Identifying a crystal with a prescribed shear modulus among crystals that contain rhenium

Calculations with PBEsol in the unnamed plane-wave code are used to find, among 9 crystals that contain rhenium, a crystal with a shear modulus of 74.4 GPa, within 4.0 GPa. The candidates are treated one at a time. Previous calculations have established the formation energy of each candidate. The table below presents these values.

| candidate | formation energy (eV/atom) |
|---|---|
| Ca2LiReO6 (Fm-3m) | -2.34 |
| NbRe2 (CdI2 type) | -0.02 |
| TiRe2 (P6_3/mmc) | -0.18 |
| ReGe2 (C2/m) | -0.05 |
| ReTeS (F-43m) | -0.43 |
| ReGe2 (I4/mmm) | 0.13 |
| Pt3Re (I4/mmm) | -0.07 |
| Zr2Cr2ReW (C2/m) | -0.17 |
| Re2W3 (R-3m) | 0.08 |

As earlier results for crystals that contain rhenium show, those with a higher formation energy mostly have a higher shear modulus as well, and this relationship informs the order in which candidates are examined.

The calculation for ReGe2 (I4/mmm), taken first, gives 96.2 GPa. Since the result exceeds the target, the next candidate is chosen with a lower formation energy. This is TiRe2, with a formation energy of -0.18 eV/atom, and its calculation yields 72.3 GPa. The result matches the target of 74.4 GPa within the tolerance, so this crystal is identified as the one sought.